**Finding the pressure at which ZrTiSn2O6 (P4/mmm) reaches a target minimum direct gap**

We want a minimum direct gap of 1.037 eV for ZrTiSn2O6 (P4/mmm), within 0.005 eV. The setting to change is the pressure. All runs are PBEsol calculations in Quantum ESPRESSO 7.5. The available settings are 0, 4, 8 and 12 GPa. Runs at any other setting are not possible.

We start at 0 GPa. The result is 1.139 eV. The first run already sat at an end of the range and came out too high. So the search can only move in one direction. We try 8 GPa next. It gives 1.074 eV. Fit a straight line to the last two points. It predicts the target at about 12.6 GPa. So we try 12 GPa, which gives 1.040 eV. The result lies within the tolerance of the target value. We stop.

All runs described above are listed here in order.

```json
[
  {"pressure (GPa)": 0, "minimum direct gap (eV)": 1.139},
  {"pressure (GPa)": 8, "minimum direct gap (eV)": 1.074},
  {"pressure (GPa)": 12, "minimum direct gap (eV)": 1.040}
]
```